Goal: a mean nearest-neighbour distance of 2.5518 Å for InP (zinc blende), within 0.0008 Å, by tuning the shear strain between [110] and [001]. Calculations: PBE+D3(BJ) in CP2K. My runs have to be done at one of 0, +1.2, +2.4 and +3.6 %.

At 0 % the result is 2.5584 Å. My starting point was already at the end of the range, and the result there was too high. That leaves only one direction to go, so the next run was +1.2 %, which gave 2.5541 Å. Drawing a straight line through the last two points puts the target near +1.8 %. At +2.4 %, the nearest available, the result is 2.5500 Å. End of search, no setting found. The results for the neighbouring settings +1.2 % and +2.4 % bracket 2.5518 Å, yet both miss the tolerance. Best is +2.4 %, giving 2.5500 Å. By linear interpolation the target would sit near +1.9 %.